# Solution sheet: thickness of a film with (010) faces and the surface energy of Ta3CN2 (Amm2)

At which thickness of a film with (010) faces does the surface energy of Ta3CN2 (Amm2) reach 3.214 J/m², within 0.002 J/m²? Calculations with PET-OMAD-S in UPET 0.3.1 answer this. The choice of setting is limited to 4.6, 9.2, 13.8 and 18.5 Å.

We begin at 4.6 Å and get 3.109 J/m². The first value was too low, and it came from an end setting. Only one direction is open. The next run uses 9.2 Å and gives 3.210 J/m².

The value moved toward the target but did not reach it. A run further on, at 18.5 Å, gives 3.222 J/m². One result at 9.2 Å and one at 18.5 Å lie on either side of the target. So we run at 13.8 Å. The result is 3.214 J/m². The result is close enough to 3.214 J/m². The search ends after four runs.